Among 8 films with (111) faces that contain chlorine, you look for an ionisation energy of 6.239 eV, with a tolerance of 0.060 eV. The calculations run one by one in GPAW with r2SCAN.

We start from known values. The next table gives the band gap of each candidate from earlier work.

| candidate | crystal structure | film | band gap (eV) |
|---|---|---|---|
| Rb2PdCl6(111) | Fm-3m | 17.1 Å | 1.560 |
| BaCl2(111) | fluorite | 8.4 Å | 6.101 |
| Rb2SnCl6(111) | Fm-3m | 17.5 Å | 3.184 |
| Ca3Cl2F4(111) | – | 9 Å, Cl at the surface | 6.104 |
| Cs2SnCl6(111) | Fm-3m | 12.4 Å | 3.370 |
| CaCl2(111) | fluorite | 3.8 Å | 5.695 |
| Rb2TeCl6(111) | Fm-3m | 18.3 Å | 2.822 |
| Cs2TeCl6(111) | Fm-3m | 12.1 Å | 2.968 |

For films with (111) faces that contain chlorine, previous calculations show that band gap and ionisation energy mostly rise together. A larger band gap thus points to a higher ionisation energy, and we choose accordingly.

1. For CaCl2(111), the first candidate, you obtain 7.718 eV.
2. The value is too high. Next is Rb2TeCl6(111), whose band gap of 2.822 eV is smaller, and the result is 6.287 eV.

That matches the target of 6.239 eV, and the search ends after two runs.